This report tracks a search for the share of Cd replaced by Ga that brings the density of states near the Fermi level of Cd2TeSe (P4/nmm) to 0.165 states/eV per atom within 0.001 states/eV per atom, using r2SCAN+rVV10 in VASP. Only the settings 0, 6.25, 12.5 and 25 % are available for runs.

The first run, at 25 %, gives 0.143 states/eV per atom. Since the first run, at an extreme setting, came out too low, settings on only one side are left. Next: 6.25 %, giving 0.167 states/eV per atom. With the target between 6.25 % and 25 %, the next run is at 12.5 %, which gives 0.164 states/eV per atom. That lies within tolerance of the target of 0.165 states/eV per atom. The search ends after three runs.